We want the density of WMoTe2S2 (P-6m2) at 8.29 g/cm³, within 0.02 g/cm³, and need the biaxial strain in the (0001) plane that gets us there. Method: PBE+D3(BJ), program: VASP. The available settings are limited to -1.5, -0.75, 0, +0.75 and +1.5 %, and the answer must be sought among these.

At 0 % the first run comes out at 8.09 g/cm³. With the value too low and knowing that stretching a crystal usually lowers its density, we step over to -1.5 %. That run gives 8.29 g/cm³. That is within the tolerance, so the search stops here after two runs.